**Screening crystals of space group R-3m by density**

To identify which of 9 crystals of space group R-3m has a density of 4.3 g/cm³ within 0.2 g/cm³, we calculate the candidates one at a time with PBEsol in VASP 6.6.1.

The table collects the mean atomic mass of the candidates, which we know before starting.

```json
[
  {"candidate": "CuSbSe2", "mean atomic mass (u)": 86},
  {"candidate": "Mg8Te3Se4S", "mean atomic mass (u)": 58},
  {"candidate": "BaHgO2", "mean atomic mass (u)": 92},
  {"candidate": "Sr2Ga2HgO6", "mean atomic mass (u)": 56},
  {"candidate": "CsRbH2", "mean atomic mass (u)": 55},
  {"candidate": "CsKH2", "mean atomic mass (u)": 44},
  {"candidate": "AlCo4Ni2Pt", "mean atomic mass (u)": 72},
  {"candidate": "Mg4ZnO5", "mean atomic mass (u)": 24},
  {"candidate": "Pb5SeS4", "mean atomic mass (u)": 124}
]
```

We rely on earlier results for crystals of space group R-3m, in which a higher mean atomic mass mostly accompanies a higher density, to select among the candidates. For Pb5SeS4, the first candidate, we obtain a density of 7.9 g/cm³. Being above the target, this points to a crystal with a lower mean atomic mass, and AlCo4Ni2Pt, at 72 u, yields 10.5 g/cm³. Contrary to the rule of thumb, AlCo4Ni2Pt lands further from the target, which shows that mean atomic mass is not all that counts. The search goes on. To bring the value down, we select Mg4ZnO5, whose mean atomic mass of 24 u is lower, and obtain 4.3 g/cm³. This crystal is the one sought, and the search ends.